In this example, the question is which of 12 crystals that contain carbon has a formation energy of −1.49 eV/atom, within 0.08 eV/atom. We calculate the formation energy for one candidate at a time, using LDA in SIESTA. The table below collects the volume per atom for all candidates, known from earlier calculations.

| candidate | volume per atom (Å³) |
|---|---|
| Si4C (Imma) | 16.18 |
| Ta3Ge2Sn3C4 (P3m1) | 17.54 |
| Hf4CN2 (I4/mmm) | 12.97 |
| Si2GeC (R3m) | 14.65 |
| Na2Cd2TeC (Pmm2) | 23.29 |
| Ge7C (C2/m) | 19.61 |
| NbAlSiC (P-3m1) | 13.26 |
| HfTaCN (R3m) | 11.05 |
| SiSn3C2 (P3m1) | 18.41 |
| HfSnPbC (P3m1) | 21.72 |
| Ge4C (Imma) | 18.36 |
| HfTiSi4C6 (P3m1) | 11.47 |

Among crystals that contain carbon, those with a larger volume per atom have mostly shown a higher formation energy in earlier results. That rule guides the choice here.

1. Starting with SiSn3C2, the calculation yields 0.52 eV/atom.
2. Because the result is too high, we choose HfTaCN, whose volume per atom of 11.05 Å³ is smaller. Its result is −1.51 eV/atom.

Here we have found the crystal we wanted, after two runs.